# Tuning the density of ZrTiO4 (I-4m2) by biaxial strain in the (001) plane

We determine the biaxial strain in the (001) plane for which the density of ZrTiO4 (I-4m2) comes to 4.316 g/cm³, within 0.004 g/cm³, by a sequence of calculations with MACE-MPA-0+D3(BJ) in MACE. At settings other than -3, -2, -1 and 0 %, no runs could be done.

The search begins at 0 %, where the result is 4.260 g/cm³. The current result is too low, and stretching a crystal usually lowers its density. This fixes the side on which the next setting is chosen. At -1 % the calculation gives 4.288 g/cm³. Drawing a straight line through the two most recent results gives an estimate of about -2.0 %. At the nearest available setting, -2 %, the value is 4.315 g/cm³. Since this value satisfies the tolerance, the search terminates after three runs.